This section looks for the thickness of a film with (001) faces at which BaSe (rock salt) has an electron affinity of 2.54 eV. A deviation of 0.02 eV is allowed. The calculations use PBEsol in VASP. Runs are possible only at the following settings: 6.6, 9.9, 13.1 and 16.4 Å.

The first run, at 13.1 Å, gives 2.50 eV. The result is below the target. With only one run, the direction is not yet known. A second run at 6.6 Å gives 2.23 eV.

The last step was in the wrong direction. The search turns around. The run at 16.4 Å gives 2.54 eV. The target of 2.54 eV is met within the tolerance. The search took three runs.